To find which of 12 point defects in crystals that contain antimony has a change in volume per atom of 1.6 %, within 0.2 %, we run CHGNet 0.3.0 calculations in the chgnet package on one candidate at a time. The table below lists the distance to the site's neighbours of every candidate, taken from earlier calculations.

```
candidate,crystal structure,defect,mean distance to neighbours (Å)
In3SbP2,P3m1,"Sn-doped, cell of 24 atoms",2.8535
Al5Sb2As2P,Cm,"Ge-doped, cell of 30 atoms",2.5027
AlGa4InSb6,P3m1,"Hg-doped, cell of 36 atoms",2.8191
Ga2SbAs,P-4m2,"Pb-doped, cell of 32 atoms",2.8870
Ga5Sb2As2P,Imm2,20% Pb,2.9799
MgCuSb,half-Heusler,"Hg-doped, cell of 24 atoms",2.8872
SrCu2Sb2,P4/nmm,12.5% Cd,2.8017
GaIn7Sb8,P-4m2,12.5% Ge,2.6112
Li2TaSbO6,R3,"Mo-doped, cell of 40 atoms",2.0037
GaAlSb2,R3m,14.3% Zn,2.6536
K5Sr2Sb3,I4/mmm,"Rb-doped, cell of 30 atoms",3.9017
PtSb2,Pa-3,12.5% Bi,2.8635
```

Among point defects in crystals that contain antimony, a larger distance to the site's neighbours mostly goes with a larger change in volume per atom, according to earlier results. This helps us choose. The calculation for SrCu2Sb2 with 12.5% Cd, the first candidate, gives 0.2 %. The result is below the target, so we move to a larger distance to the site's neighbours. The crystal Ga5Sb2As2P with 20% Pb, at 2.9799 Å, gives 6.2 %. A straight line through the last two results puts the target at a distance to the site's neighbours of about 2.8433 Å. Of the crystals left, Sn-doped In3SbP2 (2.8535 Å) comes nearest, and it gives −0.4 %. Draw a straight line through the last two results: it reaches the target at a distance to the site's neighbours of about 2.8918 Å. Among those left, Hg-doped MgCuSb with 2.8872 Å is nearest. Its result is 3.7 %. That is too high, so the next crystal should have a smaller distance to the site's neighbours: PtSb2 with 12.5% Bi, with 2.8635 Å. It gives 1.5 %. So this is the crystal we wanted, found after five runs.